# A search among crystals that contain antimony for a given Fermi velocity

A search was undertaken among 12 crystals that contain antimony for a Fermi velocity of 7.2 ×10⁵ m/s, within 0.3 ×10⁵ m/s. Candidates are treated individually, with PBE in ABINIT.

Earlier calculations provide the mean nearest-neighbour distance for every candidate, as set out in the following table.

| candidate | mean nearest-neighbour distance (Å) |
|---|---|
| AlSb (WC type) | 3.13 |
| In2SbAs (P-4m2) | 2.75 |
| MnPtSb (half-Heusler) | 2.70 |
| SnSb (rock salt) | 3.10 |
| AlGaSbN (P-6m2) | 2.39 |
| GaSbAsN (Pmm2) | 2.25 |
| CaZrSb2 (R-3m) | 3.00 |
| SnSb (WC type) | 3.36 |
| GaSb (WC type) | 3.18 |
| AlSb (R-3m) | 3.14 |
| ScSb (rock salt) | 2.94 |
| AlGaSbN (Pmm2) | 2.16 |

Within crystals that contain antimony, earlier results suggest that the Fermi velocity is mostly higher where the mean nearest-neighbour distance is larger. The candidates are chosen with this in mind.

1. The first candidate is In2SbAs, whose Fermi velocity comes out as 9.7 ×10⁵ m/s.
2. Because the result is too high, a candidate with a smaller mean nearest-neighbour distance followed, namely GaSbAsN with 2.25 Å. The calculated value is 5.3 ×10⁵ m/s.
3. A linear estimate from the last two results suggests a mean nearest-neighbour distance of roughly 2.47 Å. The closest remaining candidate is AlGaSbN (P-6m2), with 2.39 Å, whose calculation yielded 3.0 ×10⁵ m/s.
4. Against expectation, the value for AlGaSbN (P-6m2) lies further from the target, so the mean nearest-neighbour distance cannot account for everything. The search is continued nonetheless. Because the result is too low, a candidate with a larger mean nearest-neighbour distance followed, namely MnPtSb with 2.70 Å. The calculated value is 6.9 ×10⁵ m/s.

MnPtSb meets the target with 6.9 ×10⁵ m/s, after four runs.